Target: a lattice parameter a of 6.25 Å for AsF5 (I4/m), within 0.02 Å. The setting varied is pressure, and each run is carried out with PBE+D3(BJ) in VASP. The workflow supports runs at the following settings only: 0, 0.5, 1, 1.5 and 2 GPa.

The first run, at 2 GPa, gives 6.19 Å. Because pressure usually shortens the lattice parameters and the current value is too low, the workflow selects 1.5 GPa as the next setting. It returns 6.25 Å. That is within the tolerance of the target value, and no further runs are needed.